Which of 11 films that contain boron has an electron affinity of 0.8 eV, to within 0.1 eV? To answer this, candidates are calculated one after another with HSE06, using VASP 6.6.1. Prior to these calculations, the crystal structures had been relaxed with PBEsol.

Earlier calculations provide the band gap for every candidate, as set out in the following table.

```json
[
  {"candidate": "NaBH4(001)", "crystal structure": "P4_2/nmc", "film": "5.8 Å", "band gap (eV)": 6.9},
  {"candidate": "BAs(110)", "crystal structure": "–", "film": "12 Å, As at the surface", "band gap (eV)": 0.9},
  {"candidate": "B3BiSbAs(11-20)", "crystal structure": "P3m1", "film": "7.3 Å", "band gap (eV)": 0.9},
  {"candidate": "B2SbAs(11-20)", "crystal structure": "R3m", "film": "8.9 Å", "band gap (eV)": 1.0},
  {"candidate": "Al2BAs3(010)", "crystal structure": "–", "film": "11 Å, As at the surface", "band gap (eV)": 1.2},
  {"candidate": "NaBS2(110)", "crystal structure": "P2_1/c", "film": "8.5 Å", "band gap (eV)": 3.1},
  {"candidate": "VBS4(100)", "crystal structure": "I-4", "film": "5.1 Å", "band gap (eV)": 1.6},
  {"candidate": "B6As(0001)", "crystal structure": "R-3m", "film": "7.9 Å", "band gap (eV)": 2.2},
  {"candidate": "AlGa2BAs4(11-20)", "crystal structure": "P3m1", "film": "9.6 Å", "band gap (eV)": 1.5},
  {"candidate": "GaBP2(11-20)", "crystal structure": "P3m1", "film": "3.5 Å", "band gap (eV)": 2.0},
  {"candidate": "BP(10-10)", "crystal structure": "wurtzite", "film": "5.5 Å", "band gap (eV)": 1.7}
]
```

The choice among the candidates draws on earlier results for films that contain boron, in which those with a larger band gap mostly have a smaller electron affinity.

1. The search started from AlGa2BAs4(11-20), for which the calculated electron affinity is 3.9 eV.
2. As the value is too high, the search moved to a larger band gap, taking NaBH4(001) (6.9 eV). The outcome was 0.8 eV.

This identifies the crystal sought, and no further candidates need to be examined.